The question is which of 12 boron-doped crystals has a change in volume per atom of -3.653 %, within 0.200 %. It is answered by calculating the change in volume per atom of the candidates one by one, with SevenNet-l3i5 in SevenNet 0.13.0. The distance to the site's neighbours of each candidate is known from earlier calculations and is listed in the following table.

```
candidate  crystal structure                     defect  mean distance to neighbours (Å)
MoSi4C5                 P3m1  B-doped, cell of 40 atoms                            1.750
Mn3SnC                 Pm-3m  B-doped, cell of 35 atoms                            1.999
Zr4HfC2N3                 Cm  B-doped, cell of 30 atoms                            2.344
Ge3N4                   P31c  B-doped, cell of 28 atoms                            1.622
GaAlN2                    Cm  B-doped, cell of 32 atoms                            1.694
HfTa3C4                Pm-3m  B-doped, cell of 32 atoms                            2.296
Ti2CN                   R-3m  B-doped, cell of 28 atoms                            2.184
Si5C                    P3m1  B-doped, cell of 24 atoms                            2.022
Nb2PC               P6_3/mmc  B-doped, cell of 32 atoms                            2.304
Hf3TaC4                 R-3m  B-doped, cell of 32 atoms                            2.344
Si3Ge3N8                Imm2  B-doped, cell of 28 atoms                            1.750
VSi3C4                  P3m1  B-doped, cell of 32 atoms                            1.997
```

From earlier results it is known that, for boron-doped crystals, the change in volume per atom is mostly larger when the distance to the site's neighbours is larger. This rule, which is limited to boron-doped crystals, is followed here.

To begin with, the change in volume per atom of B-doped HfTa3C4 is calculated. It is 0.566 %. The result lies above the target. For this reason B-doped MoSi4C5 is taken next, as its distance to the site's neighbours is smaller (1.750 Å). A value of -1.845 % is obtained. This result is too high, so a crystal with a smaller distance to the site's neighbours is chosen next: B-doped Ge3N4, whose distance to the site's neighbours is 1.622 Å. It gives -3.668 %. This crystal is therefore the one that was looked for, and the search is complete.